Aim: find the biaxial strain in the (001) plane at which InCo2CuO4 (C2/m) has a density of states near the Fermi level of 0.46 states/eV per atom (tolerance 0.01 states/eV per atom). Method: PBEsol, run in VASP. The available settings are -1, 0, +1 and +2 %. No runs are possible between or beyond them.

The first calculation, at 0 %, comes out at 0.42 states/eV per atom. Result below target, direction not yet known. A further run at +1 % gives 0.46 states/eV per atom. That meets the target of 0.46 states/eV per atom within tolerance. No further runs needed.